Among 12 crystals that contain sulfur, a crystal with a minimum direct gap of 0.995 eV, to within 0.030 eV, was sought. Candidates were calculated one after another with rev-vdW-DF2, using VASP. The table below gives the mean nearest-neighbour distance of every candidate, as known from previous calculations.

| candidate | structure | mean nearest-neighbour distance (Å) |
|---|---|---|
| Hf3Se5S | R3 | 2.6137 |
| As2S3 | P2_1/c | 2.3051 |
| ZnSn7S8 | Cm | 2.5609 |
| ZrS2 | CdI2 type | 2.5658 |
| Ge3SnAsS2Cl | Pm | 2.5016 |
| ZrHfSn2S8 | Pm | 2.5489 |
| NbReW2S8 | Pmm2 | 2.4131 |
| AlGePS | P3m1 | 2.3420 |
| W2Mo2Te7S | Cm | 2.6544 |
| Sn2Se3S | P3m1 | 2.6989 |
| PtSnSe2S2 | Cm | 2.4911 |
| Zr2HfS6 | P-3m1 | 2.5401 |

Earlier results for crystals that contain sulfur showed that those with a larger mean nearest-neighbour distance mostly had a smaller minimum direct gap, and this guided the choice of candidates. The first calculation, for NbReW2S8, yielded 1.285 eV. To lower the result, a candidate with a larger mean nearest-neighbour distance was selected, namely Ge3SnAsS2Cl (2.5016 Å). It gave 0.636 eV. A straight line through the last two results put the target at a mean nearest-neighbour distance of about 2.4526 Å. Of the candidates left, PtSnSe2S2 came nearest, at 2.4911 Å, and it gave 0.996 eV. This crystal matched the target of 0.995 eV, and the search ended after three runs.